At which strain along [010] under uniaxial stress does the transverse strain of ZrHf3SeS7 (Cm) reach -0.240 %, within 0.050 %? We answer this with PET-OMat-S+D3(BJ) calculations in UPET. The available runs cover -2.4, -1.2, +1.2 and +2.4 %, and no other settings.

The calculation at -2.4 % comes out at 0.418 %.

So far the value is too high. Since a crystal that is stretched in one direction usually shrinks across it, the next run uses -1.2 %, which gives 0.218 %.

From a straight line through the last two points, the target should lie near +1.5 %. The closest setting we can use is +1.2 %, and there the result is -0.233 %.

This meets the target: at +1.2 % the result is -0.233 %, after three runs in total.